**Choosing the strain along [11-20] under uniaxial stress for a target volume per atom in Zn2SeS (P3m1)**

We want to know at what strain along [11-20] under uniaxial stress the volume per atom of Zn2SeS (P3m1) comes to 21.03 Å³, give or take 0.02 Å³. To find out, we run r2SCAN+D3(BJ)-ATM in the unnamed plane-wave code. You can pick from -2, -1, 0, +1 and +2 %, and no other settings are possible for the runs.

At 0 %, our first calculation gives 20.90 Å³.

The result so far is too low. Since stretching a crystal usually gives it more volume, the next run uses +1 %, which gives 20.98 Å³.

From the last two runs, a linear estimate puts the target at roughly +1.6 %. We run at +2 %, as close as we can get, and obtain 21.06 Å³.

Between +1 % and +2 % there is no further setting to try, and neither of them lands within the tolerance of the target. Of the two, +2 % comes closest with 21.06 Å³. If we draw a straight line between the results, 21.03 Å³ is reached at about +1.6 %.